The search covers 11 crystals of space group Pmm2 that contain selenium. The goal is a volume per atom of 24.837 Å³ within 0.600 Å³, calculated for each candidate in turn with PET-OMat-S+D3(BJ) in UPET.

The table gives the mean atomic mass, already known, for every candidate.

| candidate | mean atomic mass (u) |
|---|---|
| AlAuSeS | 84 |
| Zn3CdSe4 | 78 |
| W3MoSe4S4 | 91 |
| Mo2SeS3 | 61 |
| ZnCd3SeS3 | 72 |
| Zn8Te7Se | 93 |
| Cd4Te2SeS | 102 |
| Mg8Te7Se | 73 |
| Hg8Te7Se | 161 |
| Cd8Te7Se | 117 |
| Zr3TiSe8 | 79 |

Among crystals of space group Pmm2 that contain selenium, those with a higher mean atomic mass mostly have a larger volume per atom in earlier results, and this guides our choice.

For Cd4Te2SeS, the first candidate, you obtain 30.639 Å³. The result lies above the target. You move to a lower mean atomic mass and pick Mg8Te7Se (73 u), which yields 32.043 Å³. Mg8Te7Se goes against the rule of thumb and takes the value further from the target. Clearly the mean atomic mass alone does not decide, and you carry on. To bring the value down, you take Mo2SeS3, with a lower mean atomic mass (61 u), and obtain 18.024 Å³. From a linear estimate, the target sits at a mean atomic mass of about 67 u. ZnCd3SeS3, with 72 u, is the nearest candidate left and gives 24.484 Å³. That matches the target of 24.837 Å³, and the search ends after four runs.